# ZrSnO3 (P4mm): volume per atom against strain along [110] under uniaxial stress

Aim: find the strain along [110] under uniaxial stress at which ZrSnO3 (P4mm) has a volume per atom of 14.366 Å³, within 0.005 Å³, using rSCAN in VASP. Settings are limited to -1, -0.5, 0, +0.5 and +1 %.

The first run, at 0 %, gives 14.388 Å³. The value so far is too high. Since stretching a crystal usually gives it more volume, the next run uses −0.5 %, which gives 14.367 Å³. This is within tolerance of the target, so the search ends.